Candidates: 13 crystals of space group Imma. Wanted: a density of 2.3 g/cm³, allowing 0.5 g/cm³. Each is calculated in turn with PBEsol in VASP. The mean atomic mass of each candidate is already known:

```
candidate  mean atomic mass (u)
TiHgO3                       59
SiGeC                        38
HfVRe                       139
Mg3SiS                       27
CaVCrO4                      30
MgTiPtO4                     47
BaZrPb2O7                    69
Be4SO3                       15
Pb2C                        142
Co2CuS2O2                    40
NaSnS2                       51
PbTiO3                       61
WMo                         140
```

Earlier results for crystals of space group Imma show that those with a higher mean atomic mass mostly have a higher density. Used this to choose the next candidate.

The first crystal calculated is TiHgO3, giving 8.7 g/cm³. Result above target. Next candidate Mg3SiS, whose mean atomic mass of 27 u is lower. It gives 2.1 g/cm³. Match found: this is the crystal that was looked for. Search closed.